At which strain along [11-20] under uniaxial stress does Si2GeSn (P3m1) have a transverse strain of −0.428 %, to within 0.070 %? Calculations with LDA in VASP 6.6.1 are used to answer this. Runs are possible only at the following settings: -3, -1.5, +1.5 and +3 %.

At −1.5 %, the first result is 0.361 %. Our value at this stage is too high, and a crystal that is stretched in one direction usually shrinks across it. The next setting is therefore +3 %, with a result of −0.785 %.

The linear estimate through the last two points is about +1.6 %. At +1.5 %, the nearest setting available, the result is −0.389 %. Here the result falls within the tolerance around the target −0.428 %, and the search ends.